A density of 4.409 g/cm³, within 0.100 g/cm³, is looked for among 11 crystals of space group I-4m2 that contain selenium. Candidates are calculated singly with WC in SIESTA. The table below gives the known mean atomic mass of every candidate.

```
candidate    mean atomic mass (u)
Sc2AgAsSe2                  71.77
Cd5Se4S                     91.00
Mg5Se4S                     46.95
GaGeBiSe4                   95.32
GeSb2Se4                    90.29
Al2AgAsSe2                  65.78
Hg3Te2Se                   155.99
Sc2GeTe2Se2                 82.24
MgCd2SeS2                   65.37
Be2HgTe2Se                  92.13
MgCu2SeS2                   49.08
```

Among crystals of space group I-4m2 that contain selenium, a higher mean atomic mass has mostly been found together with a higher density in earlier results. The choice of the next candidate was guided by this.

A first calculation for Sc2GeTe2Se2 yields 5.306 g/cm³.

With the result above the target, MgCd2SeS2 is calculated next, as its mean atomic mass of 65.37 u is lower. This yields 4.283 g/cm³.

The linear estimate from the last two results is a mean atomic mass of about 67.45 u. The remaining candidate nearest to that is Al2AgAsSe2, at 65.78 u, and it gave 4.508 g/cm³.

This crystal matches the target of 4.409 g/cm³ within the tolerance and is taken as the result of the search.